### Search for a target ionisation energy among films that contain beryllium

Using LDA in GPAW, I went through 9 films that contain beryllium one at a time to find one with an ionisation energy of 4.780 eV, allowing 0.050 eV. Before these runs, the structures had already been relaxed with PBE. The band gap of each candidate was already known from earlier calculations:

```
candidate         crystal structure                     film  band gap (eV)
BeGeAsP(11-20)                  R3m                    3.8 Å            1.1
Be3Se2S(11-20)                    –   11 Å, S at the surface            4.3
BeO(100)                   P4_2/mnm                    9.3 Å            6.5
Be3Se2O(11-20)                    –   11 Å, O at the surface            3.1
BeCdHgTe3(11-20)               P3m1                    8.9 Å            1.2
BeSe(11-20)                       –  11 Å, Se at the surface            4.2
ZnBe3O4(010)                   Amm2                    6.8 Å            0.4
ZnBeO2(11-20)                  P3m1                    7.4 Å            2.4
ZnBe3TeSe2S(010)                 Cm                   11.4 Å            1.7
```

For films that contain beryllium, a larger band gap had mostly gone with a higher ionisation energy in earlier results. I chose candidates with that in mind. First I calculated ZnBeO2(11-20). Its ionisation energy was 6.387 eV. Too high, so I moved to a smaller band gap and tried ZnBe3O4(010), whose band gap is 0.4 eV. The result was 4.761 eV. With this crystal inside the tolerance, the search was complete after two runs.